Tuning the minimum direct gap of BaCaTi2O6 (Pmm2) by biaxial strain in the (100) plane

This section determines the biaxial strain in the (100) plane for which BaCaTi2O6 (Pmm2) has a minimum direct gap of 2.622 eV, with a tolerance of 0.040 eV. The calculations were done with CP2K at the PBEsol level. The calculations were performed on structures previously relaxed with HSE06. Settings other than -2.4, -1.2, 0, +1.2 and +2.4 % cannot be run.

At 0 %, the calculated value is 2.441 eV. Too low. With a single point the direction is undetermined, so −1.2 % is tried next and gives 2.220 eV. A straight line through the last two points meets the target at about +1.0 %, so the next run is at +1.2 %, the nearest available setting. It gives 2.638 eV. This meets the target of 2.622 eV within the tolerance, and the search stops here.

The following table lists all runs in chronological order.

| strain (%) | minimum direct gap (eV) |
|---|---|
| 0 | 2.441 |
| −1.2 | 2.220 |
| 1.2 | 2.638 |